### Screening crystals of space group P3m1 by effective electron mass

We search 9 crystals of space group P3m1 for an effective electron mass of 0.32 mₑ, within 0.03 mₑ, calculating one candidate at a time with LDA in CP2K 2026.2. The structures come from an earlier relaxation with PBE.

From earlier calculations, each candidate has the following band gap:

```
candidate,band gap (eV)
YAl3B2N6,2.25
MgZnCdO3,0.81
Cd2SeS,0.34
Al2GaBN4,3.46
ScAl2BN4,2.26
YAlN2,1.72
MgZn2CdO4,0.31
Mg2ZnTe2S,0.35
AlGaInN3,0.74
```

Among crystals of space group P3m1, a larger band gap mostly goes with a larger effective electron mass, according to earlier results. This guides our next pick.

First we calculate Cd2SeS, which gives an effective electron mass of 0.05 mₑ. The value is too low. Next comes MgZnCdO3, whose band gap of 0.81 eV is larger, and it gives 0.18 mₑ. That is too low, so we turn to a crystal with a larger band gap: YAlN2, with 1.72 eV. It gives 0.30 mₑ. This crystal meets the requirement, and we end the search.